# Search over the strain along [11-20] under uniaxial stress for a target volume per atom of SiC (P-6m2)

To locate the strain along [11-20] under uniaxial stress giving a volume per atom of 12.96 Å³ (within 0.01 Å³) for SiC (P-6m2), a series of LDA calculations was run in VASP 6.6.1. The grid of settings comprised -3, -2, -1 and 0 % only.

The search began at −2 %, where the value was 13.06 Å³. The value obtained so far was too high. Since stretching a crystal usually gives it more volume, the next run used −3 %, which gave 12.96 Å³. This was within the tolerance, and the search ended.